Target shear modulus in crystals that contain tantalum

Target: a shear modulus of 84.20 GPa, within 6.00 GPa. Candidates: 15 crystals that contain tantalum. Method: PET-OMat-S in UPET 0.3.1, one candidate at a time. Earlier calculations give the formation energy of every candidate. The values are listed below.

| candidate | structure | formation energy (eV/atom) |
|---|---|---|
| Ta2NbGe6 | C222 | -0.2693 |
| TaNbNiMo3 | Cmm2 | -0.0065 |
| Ta2NbC3 | P-62c | -0.1534 |
| Ta2NbAl9 | Fmmm | -0.3553 |
| TaVW2 | P2/m | -0.0542 |
| TiTaAl9W | Fmm2 | -0.2974 |
| TaNbV2N4 | Pm | -1.1568 |
| TaAlCoCu | P4mm | -0.2557 |
| Ta3Co3SiGe2 | P-6 | -0.4280 |
| TaInPt | half-Heusler | -0.3797 |
| Hf3TaSi8 | C222 | -0.4661 |
| Ta3Nb3C2N4 | C2 | -0.8447 |
| Ta2Nb3N5 | C2 | -1.1731 |
| Ta3VCrC5 | R3m | -0.4103 |
| Ta4Cr3RuN4 | I4mm | -0.7268 |

In earlier results for crystals that contain tantalum, the formation energy and the shear modulus mostly move in opposite directions. A higher formation energy points to a lower shear modulus. This guides the search.

The search begins with TaNbV2N4, which gives 225.82 GPa. Above the target, so we move to a higher formation energy. TaAlCoCu has -0.2557 eV/atom and gives 73.69 GPa. By a straight line through the last two points, the target lies at a formation energy near -0.3180 eV/atom. We pick TiTaAl9W, with -0.2974 eV/atom. It gives 88.94 GPa. This crystal meets the target of 84.20 GPa. The search ends here.